Adjusting biaxial strain in the (0001) plane to reach a given density in WN (WC type)

At which biaxial strain in the (0001) plane does WN (WC type) have a density of 16.486 g/cm³, within 0.030 g/cm³? This is determined with PBEsol calculations in Quantum ESPRESSO 7.5. The available settings are limited to -1, 0, +1 and +2 %. No other values can be run.

Run 1 is at +2 %: 15.882 g/cm³.

The current value is too low, and stretching a crystal usually lowers its density. The search therefore moves to 0 %. The result there is 16.283 g/cm³.

A linear estimate from the last two runs puts the target at about -1.0 %. The run at -1 %, the closest setting, gives 16.496 g/cm³.

The result lies within the tolerance, and no further runs are needed.

All runs are collected in the following table in the order of execution.

```
strain (%)	density (g/cm³)
2	15.882
0	16.283
-1	16.496
```